To find which of 11 crystals of space group C2/m reaches a formation energy of −1.029 eV/atom (within 0.100 eV/atom), I ran MACE-MPA-0+D3(BJ) in MACE on one candidate after another. I collected the volume per atom of the candidates from earlier calculations in this table:

```
candidate  volume per atom (Å³)
HfSn3S8                   22.06
LaAlCu2O4                 13.60
LuYO3                     13.03
Sr2MgB2O6                 11.48
Ce3SnO8                   12.84
Sb4Te3S3                  28.64
La2LuAlO6                 12.55
HfSn4S10                  22.12
AlGaCu2O4                 10.62
SrCa3O4                   14.57
LuScO3                    12.02
```

Among crystals of space group C2/m, a larger volume per atom has mostly gone with a higher formation energy in earlier results. I relied on that when picking candidates.

1. I started with SrCa3O4, which gives −3.159 eV/atom.
2. To bring the value up, Sb4Te3S3 is chosen for its larger volume per atom (28.64 Å³). Result: −0.204 eV/atom.
3. The straight line through the last two points hits the target around a volume per atom of 24.71 Å³. HfSn4S10 is closest among the rest, with 22.12 Å³, and gives −0.767 eV/atom.
4. A linear estimate from the last two results gives a volume per atom of roughly 19.09 Å³, so I went with HfSn3S8 (22.06 Å³), the closest left, and got −0.820 eV/atom.

Short answer: I didn't find one. Based on the results so far and the rule behind the search, the crystal should have a volume per atom between 14.57 Å³ and 22.06 Å³, and I have no untried candidate in that range. For reference, the closest was HfSn3S8 with −0.820 eV/atom.